The task is to pick, from 9 arsenic-doped crystals that contain oxygen, a crystal with a gap between filled and empty levels of 0.648 eV within 0.050 eV. We calculate the gap between filled and empty levels with PBE in the unnamed code, one candidate at a time.

We begin from the distance to the site's neighbours of each candidate, known from earlier calculations and shown in the table below.

```
candidate,crystal structure,defect,mean distance to neighbours (Å)
SiO2,P1,"As-doped, cell of 24 atoms",2.310
La2O3,P-3m1,"As-doped, cell of 30 atoms",2.857
TaNO,P2_1/c,"As-doped, cell of 24 atoms",2.353
Hf2TiSnO8,P2,"As-doped, cell of 48 atoms",2.602
HfSiO4,I4_1/amd,"As-doped, cell of 36 atoms",2.140
NaLaSeO,R3m,"As-doped, cell of 52 atoms",2.948
LaBiI2O2,–,"As-doped, sheet, cell of 24 atoms",2.352
Ta2O5,Cmmm,"As-doped, cell of 28 atoms",2.470
LaYGeO5,Pc,"As-doped, cell of 32 atoms",2.304
```

Since earlier results for arsenic-doped crystals that contain oxygen show that a larger distance to the site's neighbours mostly goes with a smaller gap between filled and empty levels, this trend serves as a guide in the search.

For As-doped La2O3, the first candidate, the result is 0.000 eV. This is too low, so we turn to a crystal with a smaller distance to the site's neighbours: As-doped Hf2TiSnO8, with 2.602 Å. It gives 0.615 eV. With 0.615 eV, As-doped Hf2TiSnO8 reaches the target of 0.648 eV, and we stop after two runs.